Target for this search: a density of 2.893 g/cm³, within 0.100 g/cm³, among 13 crystals that contain selenium. The candidates are calculated one by one with PET-OMat-S in UPET 0.3.1.

For all candidates, the mean atomic mass is available in advance. The values are as follows.

```
candidate,mean atomic mass (u)
CuPtSeO (R3m),88
Mg3Se2S (I-4m2),44
AlGaIn2SeS5 (P1),57
CdSnSe2 (R-3m),97
CsBiP2Se6 (P2_1),88
MgCuSeS (Pmm2),50
Sc2AgAsSe2 (I-4m2),72
Zn4Be2TeSe3S2 (Cm),59
Sn3TeSeS (C2),99
VPb2Se2ClO8 (P2_1),56
Mg2GaAgSe4 (I-42m),68
NaCrSeS (R3m),47
Tl3AsSe3 (R3m),132
```

Previous results for crystals that contain selenium point to a common tendency, namely that a higher mean atomic mass mostly accompanies a higher density. This informs the choice. Starting with AlGaIn2SeS5, the result was 4.462 g/cm³. The result exceeds the target. The next candidate is therefore Mg3Se2S, whose mean atomic mass is lower at 44 u. Its result was 2.840 g/cm³. This identifies the crystal in question, and no further candidates were examined.